Calculations with LDA (VWN) in FLEUR MaX-R8.1 were used to find the strain along [1-100] under uniaxial stress at which HfSiC2 (P3m1) has a band gap of 1.10 eV, within 0.01 eV. Structural relaxation was carried out earlier with a separate method, PBEsol. Calculations are available only at -2.4, -1.6, -0.8 and 0 %.

At 0 %, the first calculation gave 1.16 eV.

Starting at the limit of the range, the first run gave too high a value. The remaining settings all lie on one side of it. Of these, -1.6 % comes next. Its run gives 1.05 eV.

A straight line through the last two runs reaches the target at about -0.87 %. The nearest available setting is -0.8 %, which gave 1.10 eV.

This lies within the tolerance of the target value. No further runs are needed.

The following table summarizes every run in the sequence in which it was carried out.

```
strain (%),band gap (eV)
0,1.16
-1.6,1.05
-0.8,1.10
```